A target ionisation energy among films with (010) faces

Which of 12 films with (010) faces has an ionisation energy of 5.8 eV, within 0.1 eV? The ionisation energy is calculated with PBEsol in Quantum ESPRESSO 7.5, one candidate at a time.

Earlier calculations give the mean nearest-neighbour distance of each candidate:

<table>
<tr><th>candidate</th><th>crystal structure</th><th>film</th><th>mean nearest-neighbour distance (Å)</th></tr>
<tr><td>CuAgS(010)</td><td>Pnma</td><td>7.9 Å</td><td>2.260</td></tr>
<tr><td>Al2BAs2P(010)</td><td>–</td><td>11 Å, P at the surface</td><td>2.172</td></tr>
<tr><td>CsInTe3(010)</td><td>P2_1/c</td><td>19.9 Å</td><td>2.995</td></tr>
<tr><td>Sn3PbO8(010)</td><td>Cmmm</td><td>10.3 Å</td><td>2.047</td></tr>
<tr><td>Cd2SnO4(010)</td><td>Pbam</td><td>5.0 Å</td><td>2.090</td></tr>
<tr><td>MgSnO2(010)</td><td>P2_1/m</td><td>5.3 Å</td><td>2.014</td></tr>
<tr><td>Ge2N2O(010)</td><td>Cmc2_1</td><td>8.7 Å</td><td>1.772</td></tr>
<tr><td>Sc2HfGeO7(010)</td><td>Cm</td><td>13.2 Å</td><td>1.879</td></tr>
<tr><td>ZnCd3Se4(010)</td><td>Cm</td><td>6.3 Å</td><td>2.505</td></tr>
<tr><td>Ga3InP4(010)</td><td>Cm</td><td>3.9 Å</td><td>2.314</td></tr>
<tr><td>YTlBr4(010)</td><td>Cmmm</td><td>5.2 Å</td><td>2.844</td></tr>
<tr><td>V2O5(010)</td><td>Pmmn</td><td>11.5 Å</td><td>1.688</td></tr>
</table>

The choice is guided by earlier results for films with (010) faces: where the mean nearest-neighbour distance is larger, the ionisation energy is mostly lower.

The search starts with Al2BAs2P(010), which gives 4.7 eV.

Too low. Next comes Ge2N2O(010), with a smaller mean nearest-neighbour distance of 1.772 Å. Result: 6.6 eV.

A straight line through the last two results puts the target at a mean nearest-neighbour distance of about 1.940 Å. Sc2HfGeO7(010) comes nearest among those left, at 1.879 Å, and gives 6.8 eV.

The result of Sc2HfGeO7(010) is further from the target, not closer. So more than the mean nearest-neighbour distance is at work. The search goes on. Since the value is too high, Cd2SnO4(010) is tried next for its larger mean nearest-neighbour distance of 2.090 Å. It gives 5.7 eV.

A match. Search finished after four runs.